This report tracks a search for the share of As replaced by P that brings the mean nearest-neighbour distance of GaAs (zinc blende) to 2.4108 Å within 0.0030 Å, using MACE-MPA-0 in MACE 0.3.16. Runs are possible only at 0, 25, 50, 75 and 100 %.

At 25 %, the first run gives 2.4301 Å. The value is too high, but a single run cannot tell which way to move. At 75 % we get 2.4018 Å. A straight line through the last two results meets the target at about 59 %, so we run at the nearest available setting, 50 %, and get 2.4168 Å. Neither 50 % nor 75 %, adjacent among the available settings, comes within tolerance of the target, although 2.4108 Å lies between their results. The nearer one is 50 % (2.4168 Å). Interpolating linearly, the target would be reached at about 60 %.